### Matching a required ionisation energy within a set of films that contain silicon

Among 10 films that contain silicon, I look for an ionisation energy of 7.638 eV within 0.070 eV. Each candidate is calculated in turn with HSE06@PBE in GPAW 26.7.0. The geometries come from an earlier relaxation with r2SCAN, not from the method used for the properties.

Earlier calculations give the band gap for each candidate, as summarised below.

```
candidate       crystal structure             film  band gap (eV)
Ge2SiN4(010)               P2_1/m            7.6 Å           2.26
BeSiAs2(110)                I-42d            7.5 Å           1.16
Si3As3N(0001)              P6_3/m            7.7 Å           1.12
Si3Sn(100)                   C2/m  9.9 Å, H-capped           1.56
ZnSiP2(110)                 I-42d            7.6 Å           1.68
Si2N2O(110)                Cmc2_1            9.4 Å           5.17
SiGe3(100)                   C2/m  6.5 Å, H-capped           1.76
SiGe(11-20)              wurtzite  5.9 Å, H-capped           2.85
Si3N4(0001)                P6_3/m            7.3 Å           3.36
Sr2HfSiO6(110)              Fm-3m           10.9 Å           2.90
```

Among films that contain silicon, a larger band gap has mostly gone with a higher ionisation energy in earlier results, and I rely on this to choose among the candidates.

1. I start with SiGe(11-20), whose ionisation energy comes out as 5.451 eV.
2. The result falls short of the target. I therefore choose Si2N2O(110), whose band gap is larger at 5.17 eV, and obtain 7.641 eV.

The value agrees with 7.638 eV within the tolerance, so this crystal is the answer to the search.